Which of these 10 crystals that contain strontium reaches an effective electron mass of 0.619 mₑ? A miss of up to 0.020 mₑ is allowed. We compute the effective electron mass of one candidate after another, using r2SCAN in VASP. Each candidate's band gap is already known from earlier work. Here they are.

```
candidate            band gap (eV)
Ba2SrHfTi2O9 (Cmmm)          2.567
BaSrHf2O6 (Cmmm)             4.213
BaSrCd4As4 (P-3m1)           0.654
SrTiO3 (I4/mcm)              2.272
Ba2SrHf3O9 (Cmmm)            4.216
Sr2NbBiO6 (Amm2)             3.649
SrCaSi (Pnma)                0.684
SrCaHf2O6 (P4mm)             4.253
SrSe2 (I4/mmm)               0.968
SrPH (R3m)                   1.126
```

Earlier results for crystals that contain strontium show a pattern. Those with a larger band gap mostly have a larger effective electron mass. This guides our choice.

The first candidate is SrCaSi. Its effective electron mass comes out at 0.253 mₑ. The value falls short. We choose Sr2NbBiO6 next, since its band gap, 3.649 eV, is larger. It gives 0.842 mₑ. Drawing a straight line through the last two results suggests a band gap of about 2.526 eV. Next is Ba2SrHfTi2O9, which comes nearest with 2.567 eV. It returns 0.746 mₑ. A straight line through the last two results puts the target at a band gap of about 1.136 eV. Of the candidates left, SrPH comes nearest, at 1.126 eV, and it gave 0.398 mₑ. The last two results, joined by a straight line, point to a band gap of roughly 2.041 eV. Next: SrTiO3 (2.272 eV), result 0.621 mₑ. This is the crystal we were looking for.